Task: find the share of Ga replaced by Al at which the band gap of GaPO4 (P3_121) reaches 5.21 eV, within 0.10 eV. Calculations use PBE in VASP. We can run at 0, 33.3, 66.7 and 100 % and at no other setting.

Start at 33.3 %. Result: 4.65 eV. Too low, and one point cannot show the trend. Second run at 100 %: 5.61 eV.

The last two points, joined by a straight line, hit the target near 72 %. Next run: 66.7 %. Result: 4.97 eV. The search ends without a match. 66.7 % and 100 % are neighbours, and their results bracket 5.21 eV. Both miss the tolerance. The closest is 66.7 % at 4.97 eV. Linear interpolation puts the target near 79 %.